## Tuning the density of CdSe (rock salt) by strain along [001] under uniaxial stress

This section determines the strain along [001] under uniaxial stress for which the density of CdSe (rock salt) is 6.94 g/cm³ within 0.01 g/cm³. All runs use MS2 in VASP 6.6.1. Runs are available at -1.5, -0.75, 0, +0.75 and +1.5 % and at no intermediate or further settings.

At 0 %, the first calculation gives 6.99 g/cm³.

It is known that stretching a crystal usually lowers its density. With the current value too high, this points to +1.5 % as the next setting. The run gave 6.94 g/cm³.

This meets the target within the tolerance. The search stops here, with two runs made in total.